The task was to find, by calculation with PBEsol in the unnamed code, the thickness of a film with (11-20) faces at which HfB2 (P6/mmm) has a mean nearest-neighbour distance of 2.0085 Å within 0.0010 Å. I should say that runs are possible at 6.3, 7.8, 9.4 and 10.9 Å and at nothing in between.

The first run, at 6.3 Å, gave 1.9865 Å.
Next comes 7.8 Å, with a result of 1.9961 Å. The reason for this choice is that the first run, at an end of the available settings, gave a value that was too low, which leaves only one side open.
The direction was right, but the step was too small. The next run, at 10.9 Å, gave 2.0081 Å.
That meets the target within the tolerance, so there was no need to go further. In all, the search used three runs.